Calculations with SevenNet-l3i5 in SevenNet 0.13.0 were used to establish the share of Hf replaced by Ti at which HfO2 (P4_2/nmc) attained a lattice parameter a of 3.45 Å, with a tolerance of 0.01 Å. The grid of settings comprised 0, 25, 50, 75 and 100 % only.

A first calculation was made at 50 % and gave 3.51 Å. A second run was needed to determine the direction, because the value was too high. At 0 % it gave 3.59 Å. The value had moved away from the target, so the search was reversed and continued at 75 %, giving 3.45 Å. With this result inside the tolerance, the search ended.

All runs described above are listed in the table below in the order in which they were performed.

```
share replaced (%)	a (Å)
50	3.51
0	3.59
75	3.45
```